The aim is to find the pressure at which the lattice parameter a of SiC (zinc blende) reaches 4.3252 Å, to within 0.0040 Å. This is determined from calculations with PBEsol in Quantum ESPRESSO. Runs can be carried out at 0, 5, 10 and 15 GPa, and nowhere in between.

A first run at 0 GPa yields 4.3561 Å. At this stage the result is too high. It is known that pressure usually shortens the lattice parameters, so the search moved to 5 GPa, which gave 4.3248 Å. This lies within the tolerance, so the search ends here.